The aim is to locate the pressure for which HfSi2O6 (C222) has a density of 3.641 g/cm³, accurate to 0.030 g/cm³, and MACE calculations at the MACE-MPA-0 level serve this purpose. It should be kept in mind that the available settings are limited to 0, 5, 10 and 20 GPa.

The first run, at 0 GPa, gives 3.570 g/cm³.
The result so far was too low, and since pressure raises the density, the next run used 10 GPa, which gave 3.929 g/cm³.
Because the target falls between what was found at 0 GPa and at 10 GPa, the search continues at 5 GPa, between the two, and obtains 3.742 g/cm³.
Although the neighbouring settings 0 GPa and 5 GPa bracket the target of 3.641 g/cm³, neither result lies within the tolerance, so no setting meets the requirement. Of the two, 0 GPa comes closest with 3.570 g/cm³, and linear interpolation places the target at about 2.1 GPa.